The task is to find the pressure at which CoBC (P-6m2) has a mean nearest-neighbour distance of 1.8454 Å, to within 0.0007 Å. I use PBE in VASP for the runs. The workflow only runs at a fixed set of settings, so I can choose among 0, 1.5, 3 and 6 GPa and no other values.

At 3 GPa, the first calculation yields 1.8419 Å.
At this point the result was too low. It is known that pressure usually brings the atoms closer together, so the next run used 1.5 GPa and gave 1.8457 Å.
This result is close enough to the target of 1.8454 Å, and I end the search after two runs.
An interpolation between the runs puts the exact value of 1.8454 Å at about 1.62 GPa.